Target: density of Zn5NiO6 (P3m1) at 5.32 g/cm³ ± 0.01 g/cm³. Variable: biaxial strain in the (0001) plane. Method CHGNet 0.3.0, program the chgnet package. Runs are available only at -2, -1, 0, +1 and +2 %.

The first calculation, at 0 %, gives 5.37 g/cm³.

The result is too high, and stretching a crystal usually lowers its density. That points to +1 %, which was run next and gives 5.32 g/cm³.

That meets the tolerance. No further runs needed.